### Finding a crystal with the right electron affinity among films with (11-20) faces

Among 13 films with (11-20) faces, we are looking for one with an electron affinity of 3.476 eV, within 0.080 eV. We compute the electron affinity for one crystal after another, using HSE06@PBE in GPAW. Before any of this, the structures had already been relaxed with r2SCAN. From earlier calculations, we already know the band gap of each candidate:

```json
[
  {"candidate": "Al2SbP(11-20)", "crystal structure": "P3m1", "film": "14.3 Å", "band gap (eV)": 1.3},
  {"candidate": "ZnBeCdSe3(11-20)", "crystal structure": "P3m1", "film": "4.0 Å", "band gap (eV)": 3.4},
  {"candidate": "GaAlAs2(11-20)", "crystal structure": "P3m1", "film": "8.0 Å", "band gap (eV)": 2.1},
  {"candidate": "InAlN2(11-20)", "crystal structure": "P3m1", "film": "8.3 Å", "band gap (eV)": 1.8},
  {"candidate": "MgCdSeS(11-20)", "crystal structure": "P3m1", "film": "4.2 Å", "band gap (eV)": 3.7},
  {"candidate": "AlInSbP(11-20)", "crystal structure": "R3m", "film": "6.5 Å", "band gap (eV)": 1.0},
  {"candidate": "KLuS2(11-20)", "crystal structure": "R-3m", "film": "8.0 Å", "band gap (eV)": 3.7},
  {"candidate": "MgZn2Te3(11-20)", "crystal structure": "P3m1", "film": "6.5 Å", "band gap (eV)": 2.6},
  {"candidate": "Si3Ge2Sn(11-20)", "crystal structure": "P3m1", "film": "4.0 Å, H-capped", "band gap (eV)": 2.7},
  {"candidate": "NaTaN2(11-20)", "crystal structure": "R-3m", "film": "7.8 Å", "band gap (eV)": 2.1},
  {"candidate": "ZnHgSeS(11-20)", "crystal structure": "P3m1", "film": "8.1 Å", "band gap (eV)": 2.3},
  {"candidate": "Zn2BeSeS2(11-20)", "crystal structure": "P3m1", "film": "5.6 Å", "band gap (eV)": 3.2},
  {"candidate": "KAsF6(11-20)", "crystal structure": "R-3", "film": "11.1 Å", "band gap (eV)": 8.0}
]
```

Earlier results for films with (11-20) faces show that those with a larger band gap mostly have a smaller electron affinity, and we use this to guide the choice.

1. The first candidate is InAlN2(11-20), which gives 4.191 eV.
2. The result exceeds the target, so a larger band gap is needed. ZnBeCdSe3(11-20) has 3.4 eV and gives 3.206 eV.
3. The linear estimate from the last two results is a band gap of about 3.0 eV. We take Zn2BeSeS2(11-20) (3.2 eV), the closest one left, and get 3.455 eV.

That settles it: this is the crystal we were looking for, found after three runs.